### Adjustment of biaxial strain in the (0001) plane to reach a set mean nearest-neighbour distance for ZrMoP (P-62m)

This search determined the biaxial strain in the (0001) plane at which the mean nearest-neighbour distance of ZrMoP (P-62m) equalled 2.5501 Å within 0.0020 Å, using PBEsol in VASP. The runs were restricted to the following settings: -1.6, -0.8, 0, +0.8 and +1.6 %.

The run at 0 % came first and gave 2.5660 Å. The result up to this point was too high. Because stretching a crystal usually moves its atoms apart, the setting was changed to −0.8 %. This gave 2.5580 Å. From the last two runs, a linear estimate placed the target at roughly −1.59 %. The nearest setting available was −1.6 %, which gave 2.5504 Å. This lay within the tolerance, and no further settings were tried.

The runs described above are listed below in the order in which they were made.

| strain (%) | mean nearest-neighbour distance (Å) |
|---|---|
| 0 | 2.5660 |
| −0.8 | 2.5580 |
| −1.6 | 2.5504 |